Among 11 crystals of space group I4/mmm that contain platinum, we look for a transverse speed of sound of 2.38 km/s, within 0.07 km/s, and run PET-OMat-S in UPET 0.3.1 on one candidate at a time.

For every candidate, we know the mean atomic mass in advance, as the table shows.

| candidate | mean atomic mass (u) |
|---|---|
| TaAl2Pt | 107.5 |
| PtRu4 | 119.9 |
| Pd5Pt3 | 139.7 |
| Co2NiCu11Pt2 | 79.1 |
| Mn2Co3Pt2 | 96.7 |
| Ni2PdPt | 104.7 |
| Co2NiPt | 92.9 |
| Co2NiPt5 | 144.0 |
| Pd3Pt5 | 161.8 |
| Co3Pt2Si10 | 56.5 |
| Al8CoNiPt2Ru4 | 70.5 |

Earlier results for crystals of space group I4/mmm that contain platinum show that those with a higher mean atomic mass mostly have a lower transverse speed of sound. This guides the choice of candidates.

We begin with Co2NiPt, which gives 2.73 km/s. The result exceeds the target. We therefore pick TaAl2Pt, whose mean atomic mass is higher at 107.5 u, and obtain 1.38 km/s. A linear estimate from the last two results suggests a mean atomic mass of about 96.7 u. Among those left, Mn2Co3Pt2 is nearest, at 96.7 u. Its result is 2.94 km/s. From a linear estimate, the target lies at a mean atomic mass of about 100.6 u. Among the candidates left, Ni2PdPt is closest with 104.7 u, giving 2.41 km/s. It is the crystal the search is after, so no further candidate is checked.